Task: find the strain along [1-100] under uniaxial stress at which the mean nearest-neighbour distance of GaInSb2 (P3m1) reaches 2.7272 Å, within 0.0010 Å. Calculations use PBE in VASP 6.6.1. Runs are possible at -3, -1.5, 0, +1.5 and +3 % only.

At 0 %, the first calculation gives 2.7447 Å.

Current result: too high. From physics, stretching a crystal usually moves its atoms apart. So the search moves to -1.5 %. Result: 2.7355 Å.

By a straight line through the last two results, the target lies at about -2.9 %. Closest setting: -3 %. It gives 2.7269 Å.

The result is close enough to 2.7272 Å. The search ends here, after three runs.